Exercise: adjusting the pressure to set the lattice parameter c of Fe2Co2N (P4/mmm)

At what pressure does the lattice parameter c of Fe2Co2N (P4/mmm) reach 3.661 Å, to within 0.002 Å? We answer this with calculations using PBE in Quantum ESPRESSO. Calculations are possible at 0, 2.5, 5, 7.5 and 10 GPa, but not at any setting in between.

At 0 GPa, the first calculation gives 3.694 Å.

At this stage the value is too high. We know that pressure usually shortens the lattice parameters, so we move to 2.5 GPa and obtain 3.681 Å.

From a straight line through the two most recent points, the target lies near 6.3 GPa. At 7.5 GPa, the nearest available setting, the result is 3.656 Å.

Between 2.5 GPa and 7.5 GPa lies the target, so we run at 5 GPa and get 3.668 Å.

No available setting meets the target. The results for the neighbouring settings 5 GPa and 7.5 GPa bracket 3.661 Å, yet both lie outside the tolerance. The best we can do is 7.5 GPa, which gives 3.656 Å, and linear interpolation puts the target at roughly 6.5 GPa.